# Transverse strain of W5Mo2N7 (P-6m2) as a function of strain along [0001] under uniaxial stress

Which strain along [0001] under uniaxial stress brings the transverse strain of W5Mo2N7 (P-6m2) to 0.647 %? We accept results within 0.060 %. Each run is done with VASP 6.6.1 at the PBEsol level. Only the settings -2, -1, +1 and +2 % are available for runs.

Run 1 is at +2 % and gives -0.580 %. So far the result is too low. From physics, a crystal that is stretched in one direction usually shrinks across it. The next setting is chosen on the side this points to. -1 % gives 0.324 %. A straight line through the last two points hits the target near -2.1 %. Running at -2 %, the closest setting, gives 0.634 %. The result falls within the tolerance. The search is done, with three runs in total.

All runs from this page are collected here. They appear in the order they were made.

```
strain (%)  transverse strain (%)
2                          -0.580
-1                          0.324
-2                          0.634
```